Among 9 crystals that contain zinc, a crystal with an elastic constant C11 within 3 GPa of 211 GPa is sought. Each candidate is calculated in turn with MACE-MPA-0, using MACE 0.3.16.

Earlier calculations give the volume per atom for every candidate, as shown in the following table.

```
candidate    structure  volume per atom (Å³)
EuZnSe2           R-3m                24.035
MgZn4CdO6           R3                13.027
Zn4AlInO7     P6_3/mmc                12.021
CaZnO2            P3m1                15.155
MgZnS2             R3m                21.696
ZnCu3S4           P3m1                18.579
Mg2Zn2CdSe5        R3m                26.379
Ti2ZnAg         P4/mmm                16.492
Zn4CdS5          I-4m2                21.302
```

Since earlier results for crystals that contain zinc mostly pair a larger volume per atom with a lower elastic constant C11, the candidates are chosen accordingly.

1. The search begins with Zn4CdS5. Its elastic constant C11 is 112 GPa.
2. Being below the target, this calls for a smaller volume per atom. Zn4AlInO7, at 12.021 Å³, gives 211 GPa.

This crystal satisfies the tolerance and is the one looked for, and the search concludes after two runs.